# Which strain along [110] under uniaxial stress sets the Fermi velocity of Fe2PCl (P4mm) to a given value

Question: at what strain along [110] under uniaxial stress does the Fermi velocity of Fe2PCl (P4mm) reach 2.323 ×10⁵ m/s, within 0.007 ×10⁵ m/s? I answered this with LDA calculations in GPAW 26.7.0. Geometries come from an earlier relaxation with rev-vdW-DF2. There are no runs outside -2, -1, 0, +1 and +2 %, so intermediate settings cannot be checked.

Starting at -1 % gives 2.349 ×10⁵ m/s.

The value is above target. To find the direction, a second run at +1 % gives 2.287 ×10⁵ m/s.

A straight-line estimate through the last two runs gives about -0.2 %. Running the nearest setting, 0 %, yields 2.324 ×10⁵ m/s.

The target was 2.323 ×10⁵ m/s, and this result is within the tolerance, which ends the search.